The question is which biaxial strain in its plane brings the ionisation energy of WS2 (single layer) to 5.64 eV within 0.01 eV. I calculate this with r2SCAN in VASP. Runs were possible only at 0, +1, +2 and +4 %, so the answer is limited to these settings.

I start at +1 %, which gives 5.84 eV. This is above the target, and one run does not show which way to move. A second run at 0 % gives 5.92 eV. The last two runs, joined by a straight line, point to about +3.5 %. I take +4 % as the nearest setting and obtain 5.65 eV. That is close enough to the target of 5.64 eV, and the search ends here.